# Finding a crystal with a given minimum direct gap among crystals of four elements

We have 12 crystals of four elements. We want one with a minimum direct gap of 5.77 eV, give or take 0.20 eV. Each candidate is calculated separately with GLLB-SC in GPAW 26.7.0. All structures had been relaxed in advance. That relaxation used PBE, a different method.

The mean atomic mass does not need to be calculated. The table below gives it for every candidate.

```
candidate    structure  mean atomic mass (u)
ZrHf2TiO8           Cm                 52.01
Y4MgZnSe8        F-43m                 76.93
Al2Ga3InAs6         C2                 68.96
ZrHfTi2O8          I-4                 41.12
ZrTiPb2O6         Amm2                 64.95
Ba2YBiO6         Fm-3m                 66.85
TiSn3TeS7          R3m                 63.00
MgSn4Se2S3          Cm                 75.33
Sn2PbTe2Se      P2_1/m                129.80
CdSnTeSe          Pmm2                109.42
NaLiSb2F12        R-3m                 31.34
AlAuAsI            R3m                106.44
```

Earlier results for crystals of four elements show a trend. Those with a higher mean atomic mass mostly have a smaller minimum direct gap. We use this to guide our choice.

First we calculate ZrHf2TiO8. The result is 3.96 eV.

This result is too low. So we pick a crystal with a lower mean atomic mass. We choose NaLiSb2F12, whose mean atomic mass is 31.34 u. It gives 8.89 eV.

A linear estimate from the last two results places the target near a mean atomic mass of 44.42 u. The closest remaining candidate is ZrHfTi2O8, at 41.12 u, giving 5.64 eV.

This is the crystal we were looking for. The search stops here.